Problem: which of 11 films with (111) faces has a surface energy of 2.850 J/m², within 0.090 J/m²? The surface energy is calculated with PBEsol in VASP 6.6.1, one candidate at a time.

From earlier calculations, the candidates have the mean nearest-neighbour distances shown in the table.

```
candidate   crystal structure    film  mean nearest-neighbour distance (Å)
InPt3(111)         Cu3Au type   6.9 Å                               2.7752
FePd3(111)         Cu3Au type   4.4 Å                               2.5523
Fe(111)                   bcc   5.6 Å                               2.3454
K2S(111)         antifluorite   4.2 Å                               3.1801
Cu(111)                   fcc  16.4 Å                               2.5123
TaCo3(111)         Cu3Au type   4.1 Å                               2.4198
Zr(111)                   fcc   7.7 Å                               3.0670
Al2Cu(111)       antifluorite   9.9 Å                               2.4577
HfIr3(111)         Cu3Au type   6.8 Å                               2.7146
Al3Ag(111)         Cu3Au type   9.3 Å                               2.8235
TiPt3(111)         Cu3Au type   4.5 Å                               2.5717
```

Among films with (111) faces, a larger mean nearest-neighbour distance has mostly gone with a lower surface energy in earlier results, so the search uses this as a guide.

The search begins with Zr(111), which gives 1.694 J/m².

The result lies below the target, so HfIr3(111), whose mean nearest-neighbour distance is smaller at 2.7146 Å, is tried. It gives 2.820 J/m².

Match found. The search is complete after two runs.